The aim was to find which of 13 crystals that contain europium has a volume per atom of 12.217 Å³, within 0.500 Å³. Candidates were calculated one after another using MACE-MPA-0 in MACE 0.3.16. Each candidate is listed below with its known mean atomic mass.

<table>
<tr><th>candidate</th><th>structure</th><th>mean atomic mass (u)</th></tr>
<tr><td>BaEuAl8</td><td>Cmmm</td><td>51</td></tr>
<tr><td>EuNi2As2</td><td>I4/mmm</td><td>84</td></tr>
<tr><td>EuCo2Si2</td><td>I4/mmm</td><td>65</td></tr>
<tr><td>KEuHfWO6</td><td>F-43m</td><td>65</td></tr>
<tr><td>EuRu4P12</td><td>Im-3</td><td>55</td></tr>
<tr><td>SrEuTi2O6</td><td>I-42m</td><td>43</td></tr>
<tr><td>EuCd2SbAs</td><td>P3m1</td><td>115</td></tr>
<tr><td>BaEuO2</td><td>P4/mmm</td><td>80</td></tr>
<tr><td>EuOs4Sb12</td><td>Im-3</td><td>140</td></tr>
<tr><td>Eu2Rh4Si3As</td><td>Amm2</td><td>87</td></tr>
<tr><td>Eu2CuO4</td><td>I4/mmm</td><td>62</td></tr>
<tr><td>CaEuHfTiO6</td><td>F-43m</td><td>51</td></tr>
<tr><td>EuPd2Si2</td><td>I4/mmm</td><td>84</td></tr>
</table>

For crystals that contain europium, earlier results indicate that the volume per atom is mostly larger where the mean atomic mass is higher. The choice of candidates follows this trend.

For the first candidate, EuCo2Si2, the volume per atom came out as 15.647 Å³.

To lower the result, the next candidate needed a lower mean atomic mass. SrEuTi2O6, with 43 u, gave 12.228 Å³.

It is therefore the crystal that was looked for. The search required two runs.